## Screening crystals of space group C2/m for a target formation energy

The question addressed here is which of 16 crystals of space group C2/m has a formation energy of −2.094 eV/atom, within 0.080 eV/atom. The formation energy is calculated with MACE-MPA-0 in MACE, one candidate at a time. Earlier calculations provide the mean nearest-neighbour distance for each candidate, as given in the following table.

| candidate | mean nearest-neighbour distance (Å) |
|---|---|
| Ta3Nb2C5 | 2.2319 |
| Co3Bi2S2 | 2.3170 |
| Mg4ZnS5 | 2.5853 |
| Co2Cu | 2.4581 |
| MgZn2Cd2S5 | 2.5594 |
| Mn3NiTe4 | 2.7734 |
| BaMg2Hg3O6 | 2.0926 |
| MgZn6O7 | 2.1509 |
| Na3Y2ScO6 | 2.2740 |
| Ni3Ag2Sn2 | 2.5930 |
| Sr2CN2Cl2 | 2.1450 |
| FeCoPt | 2.6091 |
| CrWSi4 | 2.5385 |
| Al6PtRu5 | 2.5800 |
| CuAu5Sn6 | 2.7849 |
| LaCO | 2.0220 |

Within crystals of space group C2/m, earlier results show a higher formation energy mostly accompanying a larger mean nearest-neighbour distance, which guides the selection.

1. For Mn3NiTe4, the first candidate, the calculated formation energy is −0.139 eV/atom.
2. The result lies above the target. Moving to a smaller mean nearest-neighbour distance, the next candidate is Ta3Nb2C5, at 2.2319 Å, and it gives −0.606 eV/atom.
3. As the value exceeds the target, the next candidate is chosen with a smaller mean nearest-neighbour distance. This is LaCO (2.0220 Å), which yields −2.048 eV/atom.

This crystal is the one looked for, and no further candidates need to be examined.